Screening of crystals that contain gallium for a target minimum direct gap

The task is to find, among 15 crystals that contain gallium, one whose minimum direct gap equals 2.18 eV within 0.10 eV. Each candidate is calculated in turn with GPAW at the SCAN level. The geometries used here had been relaxed with PBE.

The following table gives the mean atomic mass, already known, for every candidate.

| candidate | structure | mean atomic mass (u) |
|---|---|---|
| Ga2CdO4 | spinel | 45.1 |
| Ga5InN6 | Cm | 45.6 |
| Al5GaN6 | P31m | 24.1 |
| Sc2GaN3 | P-3m1 | 33.6 |
| Ga4InAs5 | Imm2 | 76.8 |
| Ga3As2P | P3m1 | 65.0 |
| Sc2GaInO6 | R3 | 37.0 |
| Ga2InAs2P | P3m1 | 72.5 |
| GaN | wurtzite | 41.9 |
| GaInN2 | R-3m | 53.1 |
| AlGa2Sb3 | Imm2 | 88.6 |
| GaInCu2O4 | P-3m1 | 47.0 |
| GaCuSe2 | I-42d | 72.8 |
| GaIn3S6 | R3 | 60.7 |
| Al5GaSbP5 | Cm | 40.1 |

The choice is guided by earlier results for crystals that contain gallium, in which the minimum direct gap is mostly smaller where the mean atomic mass is higher.

1. The first candidate is Ga2CdO4, and its minimum direct gap comes out as 2.03 eV.
2. As the value lies below the target, GaN is selected, having a lower mean atomic mass of 41.9 u. It gives 2.18 eV.

GaN meets the target with 2.18 eV, after two runs.